# The mean nearest-neighbour distance of GaIn2P3 (Cm) as a function of biaxial strain in the (001) plane: work so far

The question for GaIn2P3 (Cm) is at which biaxial strain in the (001) plane its mean nearest-neighbour distance reaches 2.397 Å, within 0.001 Å. We answer it with LDA calculations in VASP 6.6.1. We can run the calculation at -1.5, -1, -0.5 and 0 %, but not at settings between these values.

The search begins at -1 %, with a result of 2.403 Å. Our current value was too high. Physics helps here: stretching a crystal usually moves its atoms apart. That fixes the side of the next setting, -1.5 %, and the run there gave 2.398 Å. This result is inside the tolerance, so the search is complete.